Target: effective electron mass = 0.105 mₑ ± 0.020 mₑ. Candidates: 12 crystals that contain selenium. Method: SCAN in VASP, one candidate per run.

For each candidate, the band gap is available from earlier calculations. The values are these:

| candidate | structure | band gap (eV) |
|---|---|---|
| ZnSe | zinc blende | 1.827 |
| Mg3SeS2 | P-6m2 | 2.576 |
| RbBiSe2 | R-3m | 1.256 |
| CdSe | zinc blende | 0.921 |
| Ba3SeS2 | P-6m2 | 2.455 |
| ZnSe | P6_422 | 1.173 |
| Ca3SnSe4 | Pmmm | 1.292 |
| ZrGeSn2Se4S4 | C2 | 1.681 |
| BaNa2SiSe4 | I-42m | 2.670 |
| La2HSe2F | P-6m2 | 2.257 |
| Pb2SeSO6 | Pm | 3.385 |
| CsAu3Se2 | P-3m1 | 2.159 |

The choice is guided by earlier results for crystals that contain selenium, in which a larger band gap was mostly accompanied by a larger effective electron mass. Calculation begins with CdSe, which gives 0.084 mₑ. Since the value lies below the target, ZnSe (P6_422) is chosen for its larger band gap of 1.173 eV. It yields 0.098 mₑ. With this result the crystal matches the target of 0.105 mₑ within the tolerance, and the search stops.